At which biaxial strain in the (0001) plane does the mean nearest-neighbour distance of WSe2 (P6_3/mmc) reach 2.523 Å, within 0.001 Å? We answer this with PBE+D3(BJ) calculations in VASP. The calculations are limited to a fixed set of settings, namely -2.4, -1.2, 0, +1.2 and +2.4 %.

At 0 %, the starting point, the result is 2.536 Å. So far the value is too high. Since stretching a crystal usually moves its atoms apart, the next run moves to the side that this points to, with -2.4 %, and gives 2.523 Å. The result falls within the tolerance, which completes the search in two runs.